The question here is at which share of In replaced by Al the lattice parameter c of In5Sb2As3 (Cm) reaches 10.319 Å, to within 0.030 Å. We answer it with PBEsol calculations in VASP 6.6.1. Keep in mind that the search is limited to the settings 0, 20, 60, 80 and 100 %, because runs can only be carried out at these.

Our first calculation is at 60 %. The result is 10.422 Å. The value is above the target. With only one point we cannot yet say in which direction to move, so we try 20 % next and get 10.722 Å. The last two runs define a straight line, and it meets the target at about 74 %. Since 80 % is the nearest setting we can use, we run there and find 10.307 Å. That is close enough to the target of 10.319 Å, and no further runs were needed. In total the search took three runs.